Which of 17 crystals that contain tungsten has a density of 1.84 g/cm³, within 0.30 g/cm³? To find out, we run PET-MAD-S 1.6 calculations in UPET, one candidate per run. Here is the mean atomic mass of each candidate, which is already known:

```
candidate  structure  mean atomic mass (u)
W2MoSi5Ge         Cm                 75.19
Li6WSiS8       P-42m                 31.88
WMoN             R3m                 97.93
PtWGe2       Heusler                131.05
W2Mo5N7        P-6m2                 67.53
Li2WSiO6        P4/m                 32.18
TaWSi3Ge          Cm                 86.95
WMoO6           P4cc                 46.97
NbWC2           R-3m                 75.19
RuWO4        P-42_1m                 58.15
WMo3N4          C2/m                 65.96
WMo2C3           R32                 68.63
VWCN            Pmm2                 65.20
TiWSiC           R3m                 67.95
WMo             R-3m                139.90
WMoC           I-4m2                 97.27
WSi2          I4/mmm                 80.00
```

Earlier results for crystals that contain tungsten show that those with a higher mean atomic mass mostly have a higher density, so we use that to choose.

Starting with WMoO6, we get a density of 5.71 g/cm³.

The value is too high. A crystal with a lower mean atomic mass is taken next, Li6WSiS8 (31.88 u), and gives 1.99 g/cm³.

So this is the crystal we were looking for.